The goal is a volume per atom of 36.85 Å³ for BaSe (rock salt), with a tolerance of 0.07 Å³. We vary the pressure and calculate each case with LAK in VASP. The available settings are limited to 0, 0.5, 1 and 1.5 GPa. Other settings cannot be computed.

A first calculation at 0.5 GPa gives 37.75 Å³. Here the result is too high. Since pressure lowers the volume per atom, we can tell where to look rather than guess. The next run uses 1 GPa, and it yields 37.30 Å³. The last two runs define a straight line. It meets the target at about 1.50 GPa, so we take the nearest setting, 1.5 GPa. The result is 36.88 Å³. That is close enough to 36.85 Å³, and we can stop here.